Which of these 9 crystals of space group Pm has a minimum direct gap of 2.273 eV, within 0.030 eV? To find out, I calculate the minimum direct gap for one candidate at a time with r2SCAN in GPAW. The crystal structures were relaxed beforehand with a different method, PBE+D3(BJ).

The table below gives the known mean atomic mass of each candidate.

```json
[
  {"candidate": "ScNbP2I2", "mean atomic mass (u)": 76},
  {"candidate": "NbAlBr2N2", "mean atomic mass (u)": 51},
  {"candidate": "ScVAs2Br2", "mean atomic mass (u)": 68},
  {"candidate": "ScNbP2Br2", "mean atomic mass (u)": 60},
  {"candidate": "WMo3Se2S6", "mean atomic mass (u)": 68},
  {"candidate": "CrTeO6", "mean atomic mass (u)": 34},
  {"candidate": "W2Mo2SeS7", "mean atomic mass (u)": 72},
  {"candidate": "W4Te3S5", "mean atomic mass (u)": 107},
  {"candidate": "HfTiAs2Br2", "mean atomic mass (u)": 89}
]
```

In earlier results for crystals of space group Pm, the ones with a higher mean atomic mass were mostly the ones whose minimum direct gap was smaller, and that guided the order of the search.

Starting with WMo3Se2S6, the result was 1.459 eV. Too low, so the search moved to a lower mean atomic mass. The next candidate, NbAlBr2N2 with 51 u, gave 2.280 eV. That matches the target of 2.273 eV within the tolerance, so this is the crystal I was looking for. It took two runs to find it.